GaAs (zinc blende): setting the minimum direct gap by varying the strain along [001] under uniaxial stress

The question is at which strain along [001] under uniaxial stress the minimum direct gap of GaAs (zinc blende) reaches 1.26 eV, within 0.02 eV. This is answered by calculations with r2SCANh in VASP 6.6.1. Structural relaxation was done separately with r2SCAN, and the relaxed structures were used as input. Calculations can be carried out at 0, +1.5, +3 and +4.5 % only.

Starting at 0 %, the result is 1.45 eV. +3 % was taken next, giving 1.25 eV. This follows because the first run, made at an extreme setting, was too high, so only settings on one side were left. This falls within the tolerance, so the search is complete after two runs. If the runs are interpolated, exactly 1.26 eV corresponds to about +2.85 %.